I want the share of Cd replaced by Hg at which ZnCd5Te3Se3 (Cm) has a volume per atom of 32.455 Å³, to within 0.030 Å³. To find it, I run SevenNet-l3i5 calculations in SevenNet. Runs are only possible at 0, 20, 60, 80 and 100 %.

At 60 % I obtain 32.327 Å³. Since the result is too low and a single run shows no direction, I add a run at 100 %. It yields 32.614 Å³. I draw a straight line through the last two results. It meets the target near 78 %, so I run at 80 %, the closest setting, and get 32.467 Å³. With this I have met the target of 32.455 Å³ after three runs.